Finding the strain along [11-20] under uniaxial stress that gives Zn3Cd3SeS5 (P3m1) the wanted volume per atom

At which strain along [11-20] under uniaxial stress does the volume per atom of Zn3Cd3SeS5 (P3m1) come to 23.777 Å³, within 0.010 Å³? Calculations with PET-OMat-S in UPET 0.3.1 answer this. Runs are possible at 0, +1, +2 and +3 % and at no other setting.

We start at 0 %, which gives 23.684 Å³.

The value so far is too low. Since stretching a crystal usually gives it more volume, the next run moves to +1 %, which gives 23.775 Å³.

With this result inside the tolerance, the search for 23.777 Å³ is complete after two runs.